### VNiTe4 (P2_1/m): finding the strain along [010] under uniaxial stress that gives a target volume per atom

The aim was a volume per atom of 23.620 Å³ for VNiTe4 (P2_1/m), within 0.010 Å³, by varying the strain along [010] under uniaxial stress. Calculations used PBEsol in VASP 6.6.1. Only -2.4, -1.2, 0, +1.2 and +2.4 % are available as settings for the runs.

The run at 0 % gives 23.782 Å³.

It is known that stretching a crystal usually gives it more volume. The result so far was too high, so the next setting was -1.2 %. This gave 23.718 Å³.

A straight line through the last two runs reaches the target at about -3.0 %. The nearest available setting is -2.4 %, which gives 23.619 Å³.

The search ends at -2.4 %, which gives 23.619 Å³. This took three runs.